Here we're looking for the share of Se replaced by S that gives ThSeO (P4/nmm) a volume per atom of 18.6 Å³, within 0.1 Å³. The calculations are done with PBEsol in the unnamed code. We can only run it at 0, 25, 50, 75 and 100 %, so those are the settings to pick from.

Our first run is at 100 %, and it comes out at 17.3 Å³. Too low on the first try, and that was at the end of the range, so there is nothing further in that direction. We go to 75 %, which comes out at 17.6 Å³. Right direction, not enough. Next we try 50 %, further along, and get 18.0 Å³. That moved us toward the target but not all the way, so we push on to 25 %. It gives 18.3 Å³. The last step went the right way but not far enough, so we go further, to 0 %. That gives 18.6 Å³. That's within the tolerance of the target, so we can stop here.

For reference, this is the full list of runs, kept in the order we ran them.

| share replaced (%) | volume per atom (Å³) |
|---|---|
| 100 | 17.3 |
| 75 | 17.6 |
| 50 | 18.0 |
| 25 | 18.3 |
| 0 | 18.6 |